**Finding the pressure at which Co3IrSi3Ge (R3) reached a chosen minimum optical phonon frequency**

This search looked for the pressure that gave Co3IrSi3Ge (R3) a minimum optical phonon frequency of 153.81 cm⁻¹, within 0.80 cm⁻¹. The minimum optical phonon frequency was calculated with PBEsol, using VASP 6.6.1. Runs were possible only at the settings 0, 2.5, 5, 7.5 and 10 GPa, so the calculations were limited to these values.

The search began at 0 GPa, with a result of 137.75 cm⁻¹. Since the first run had been at the end of the available settings and its value was too low, the remaining candidates all lay on one side. Running 2.5 GPa next gave 143.65 cm⁻¹. From a straight line through the two most recent runs, the target lay at about 6.8 GPa. The next run was made at 7.5 GPa, the nearest available setting, and gave 151.16 cm⁻¹. A linear estimate from the last two runs put the target at about 9.3 GPa. The closest setting available was 10 GPa, and the run there gave 153.39 cm⁻¹. This met the target of 153.81 cm⁻¹ within the tolerance, so the search was complete.

The runs were recorded in the table below in the same order as they were made.

```
pressure (GPa)  min. optical phonon at Γ (cm⁻¹)
0                                        137.75
2.5                                      143.65
7.5                                      151.16
10                                       153.39
```